### Search over biaxial strain in the (0001) plane for a target volume per atom in Pt3Se5S (P3m1)

This entry records the search for the biaxial strain in the (0001) plane at which the volume per atom of Pt3Se5S (P3m1) reaches 19.075 Å³, within 0.010 Å³. Each run is an LDA calculation performed in SIESTA. Calculations are available only at the following settings: 0, +1, +2 and +3 %.

The search begins at 0 %, where the result is 19.003 Å³. So far the result is too low. It is known that stretching a crystal usually gives it more volume. The search therefore moves to +1 %, which yields 19.068 Å³. With this result inside the tolerance, the search is complete after two runs.